Determination of the pressure that yields a target maximum zone-centre phonon frequency without LO shift in Si (diamond)

For Si (diamond), the pressure is sought that yields a maximum zone-centre phonon frequency without LO shift of 537 cm⁻¹, with a tolerance of 2 cm⁻¹. Answers are obtained from PBEsol calculations carried out with VASP. In the present work, only the settings 0, 2, 4, 6 and 8 GPa were accessible to calculation.

At 0 GPa, the first result is 508 cm⁻¹. A result that is too low at the outermost setting leaves only one direction open. The subsequent run therefore used 2 GPa, for which the value was 519 cm⁻¹. From a linear estimate through the last two points, the target is expected near 5.3 GPa. We therefore run at 6 GPa, the closest available setting, and obtain 538 cm⁻¹. This value lies within the tolerance, and the search therefore ends after three runs.

The following table summarises all runs in the order in which they were performed.

| pressure (GPa) | max. phonon at Γ, no LO shift (cm⁻¹) |
|---|---|
| 0 | 508 |
| 2 | 519 |
| 6 | 538 |